## Band gap of MoTeSe (single layer) as a function of biaxial strain in its plane

We search for the biaxial strain in its plane that brings the band gap of MoTeSe (single layer) to 1.363 eV within 0.020 eV, using PBEsol in VASP. The available runs cover 0, +1.2, +2.4 and +4.8 % and no settings in between.

We start at 0 % and obtain 1.401 eV. The search opens at the extreme end of the range, and the result there is too high. That leaves settings on one side only. We run +1.2 % next and obtain 1.294 eV. The available settings do not include one that hits the target. Settings 0 % and +1.2 % are adjacent and their results enclose 1.363 eV, but both miss the tolerance. Setting 0 % gives the closer value, 1.401 eV. A straight line through the two results crosses the target at about +0.4 %.